# Searching over share of Ga replaced by Mg for a target lattice parameter a in AlGaPN (R3m)

The aim here is to find the share of Ga replaced by Mg that gives AlGaPN (R3m) a lattice parameter a of 3.39 Å, within 0.01 Å. I ran the calculations with PBEsol in the unnamed code. The available settings are 0, 7.69, 14.29 and 25 %. No runs are possible between or beyond these values.

At 14.29 %, the first run gave 3.42 Å.

The value is too high, and one run alone does not show the direction. A second run at 7.69 % gave 3.44 Å.

Following a straight line through the last two runs leads to about 24.2 %. The nearest available setting, 25 %, gave 3.39 Å.

With 3.39 Å at 25 %, the target of 3.39 Å is met. The search took three runs.

All runs mentioned so far are listed below in the order in which they were run.

```
share replaced (%),a (Å)
14.29,3.42
7.69,3.44
25,3.39
```